For CaS (rock salt), the biaxial strain in the (001) plane is sought at which the mean nearest-neighbour distance equals 2.8444 Å within 0.0010 Å. The search uses MACE-MPA-0 as implemented in MACE. Calculations can be run only at the following settings: 0, +0.8, +1.6 and +2.4 %.

Starting at 0 % yields 2.8618 Å. Next is +1.6 %, which gives 2.8441 Å. It was chosen because the first run, at an extreme of the range, gave a value above the target, so only one side of the range was left to search. The result is within tolerance, which concludes the search. If the runs are interpolated, 2.8444 Å itself would be reached at about +1.573 %.